# Finding the pressure that sets the lattice parameter a of ScTaGe2O6 (Fm-3m)

For ScTaGe2O6 (Fm-3m), the pressure is changed until the lattice parameter a is 8.0434 Å, within 0.0040 Å. All runs are done with MACE-MPA-0 in MACE. Only the values 0, 1.5, 3 and 4.5 GPa can be sampled in the calculations.

The search begins at 0 GPa, which gives 8.0948 Å. The value so far is too high. We know that pressure usually shortens the lattice parameters. The next run therefore used 1.5 GPa. It gave 8.0695 Å. From a straight line through the last two points, the target lies at about 3.0 GPa. The run at 3 GPa gives 8.0450 Å. This value is close enough to the target. The search is complete after three runs.